Goal: find the strain along [0001] under uniaxial stress at which Co2NiCu2 (P3m1) has a density of 8.87 g/cm³ within 0.01 g/cm³, using EAM calculations in LAMMPS. At settings other than -1.5, -0.75, 0, +0.75 and +1.5 %, no runs can be done.

Starting at 0 % yields 8.83 g/cm³. It is known that stretching a crystal usually lowers its density. With the current value too low, that points to -1.5 %, and the run there gives 8.90 g/cm³. Following a straight line through the last two runs leads to about -0.86 %. At -0.75 %, nearest to that, the result is 8.87 g/cm³. The target of 8.87 g/cm³ is met within the tolerance, and the search is complete after three runs.